At which share of S replaced by Se does the lattice parameter b of CuAg2C3S3N3 (Cm) reach 12.26 Å, within 0.03 Å? Calculations with PBEsol in VASP answer this. Sampling is restricted to 0, 33.3, 66.7 and 100 %, with nothing in between.

Starting at 0 % yields 12.06 Å.

Too low: that was the outcome of the first run, made at the end of the available range. With the search now confined to one side, 66.7 % is tried next and gives 12.55 Å.

A straight line through the last two runs reaches the target at about 27 %. The nearest available setting, 33.3 %, gives 12.25 Å.

This falls within the tolerance, so the search for 12.26 Å ends with three runs.